The density across crystals of four elements: a search for one value

Among 8 crystals of four elements, we look for one with a density of 7.012 g/cm³, within 0.200 g/cm³. We calculate candidates one by one with MACE-MPA-0 in MACE. Our starting point is the mean atomic mass of each candidate, listed below.

| candidate | mean atomic mass (u) |
|---|---|
| Y4PIO4 (C2/m) | 57.75 |
| ZrTiNbN3 (Imm2) | 45.67 |
| LaLu2TiO6 (P3m1) | 63.27 |
| Hg4TeSe2S (P3m1) | 140.00 |
| BaNiCuSb2 (I-4m2) | 100.62 |
| ZrHfIrP (Pm) | 123.23 |
| TaCr2CN2 (Amm2) | 54.16 |
| Ca3HfTiO7 (I4mm) | 38.22 |

Among crystals of four elements, a higher mean atomic mass mostly goes with a higher density, according to earlier results. This guides our next pick. For Ca3HfTiO7, our first candidate, the density is 4.772 g/cm³. The value is too low. Next comes LaLu2TiO6, whose mean atomic mass of 63.27 u is higher, and it gives 8.107 g/cm³. Linear estimate: a mean atomic mass of about 55.05 u. Among the remaining crystals, TaCr2CN2 (54.16 u) comes nearest, and its result is 9.825 g/cm³. TaCr2CN2 goes the wrong way. The rule of thumb fails here, and other factors besides the mean atomic mass matter. Since the value lies above the target, we move to a lower mean atomic mass and take ZrTiNbN3, at 45.67 u. It yields 6.899 g/cm³. So this is the crystal we want. The search takes four runs in total.